**Crystals that contain aluminium: selection by formation energy**

Which of 11 crystals that contain aluminium has a formation energy of −3.273 eV/atom, within 0.100 eV/atom? To answer this, the formation energy is calculated for one candidate at a time with PBEsol in VASP. For each candidate, the volume per atom is known from earlier calculations and is given here.

| candidate | volume per atom (Å³) |
|---|---|
| AlTl5Bi6 (I4/mmm) | 29.17 |
| AlBSb2 (R3m) | 23.45 |
| YAl3F12 (Im-3m) | 13.87 |
| AlW2 (Fmmm) | 15.37 |
| AlGaB2P4 (P-42m) | 15.58 |
| KAlSnO4 (P31c) | 17.39 |
| Sr4AlGa3Si4H4 (P3m1) | 18.17 |
| Al2InN3 (C2/m) | 9.86 |
| AlCu3 (Pm-3n) | 12.18 |
| Al5InSb6 (P3m1) | 30.15 |
| LuScAl2O6 (I-42m) | 9.57 |

Earlier results for crystals that contain aluminium show that those with a larger volume per atom mostly have a higher formation energy, and this guides the choice. Calculation begins with AlBSb2, which gives 0.337 eV/atom. This is too high, so a crystal with a smaller volume per atom comes next: LuScAl2O6, whose volume per atom is 9.57 Å³. It gives −3.274 eV/atom. That crystal meets the target of −3.273 eV/atom, and the search stops here.